We seek, among 12 crystals that contain oxygen, a crystal whose density equals 5.103 g/cm³ to within 0.100 g/cm³, calculating the density of each candidate in turn with UPET using PET-MAD-S 1.6+D3(BJ).

The table below gives the mean atomic mass of each candidate, which is known beforehand.

| candidate | mean atomic mass (u) |
|---|---|
| MgSn5O6 (P4mm) | 59 |
| YAlO3 (R-3c) | 33 |
| BaTiSO2 (P4/mmm) | 50 |
| LiAlO2 (P4_12_12) | 16 |
| NaCoO2 (R-3m) | 28 |
| HfSi2SnO8 (Cmmm) | 40 |
| TaNbO5 (Pmm2) | 51 |
| PtO2 (CdI2 type) | 76 |
| GeO2 (P4_12_12) | 35 |
| Ti3SiO8 (P2/m) | 25 |
| HfSi2SnO8 (Immm) | 40 |
| LiGaSiO4 (C2/m) | 24 |

Among crystals that contain oxygen, earlier results indicate that a higher mean atomic mass mostly goes together with a higher density, which served as a guide in selecting the next candidate.

1. The first candidate is HfSi2SnO8 (Cmmm), whose density comes out as 6.712 g/cm³.
2. As the result exceeds the target, the search turns to a crystal with a lower mean atomic mass, namely NaCoO2 (28 u), and obtains 5.165 g/cm³.

The crystal thus satisfies the requirement, and the search concluded after two runs.